Goal: find a crystal among 9 crystals of three elements with a minimum direct gap of 3.780 eV ± 0.100 eV. Each candidate gets its own WC run in GPAW 26.7.0. Earlier calculations give the formation energy of every candidate, listed below.

| candidate | structure | formation energy (eV/atom) |
|---|---|---|
| Zn3CdS4 | P3m1 | -0.7587 |
| Al2CdS4 | spinel | -1.0249 |
| SnSiO4 | P-4m2 | -1.7948 |
| AlInS3 | R3c | -0.8313 |
| LaScO3 | P3m1 | -3.3983 |
| AlGaO3 | R3c | -2.4944 |
| LuAgS2 | R-3m | -1.2809 |
| GeSnO4 | P-4m2 | -1.4715 |
| CdZnS2 | P3m1 | -0.7010 |

Earlier results for crystals of three elements show that those with a higher formation energy mostly have a smaller minimum direct gap. That guides which candidate to try.

1. The first run is for CdZnS2: 1.289 eV.
2. The result is below the target, so the next candidate should have a lower formation energy. LaScO3 has -3.3983 eV/atom and comes out at 3.762 eV.

That is the one. Finished after two runs.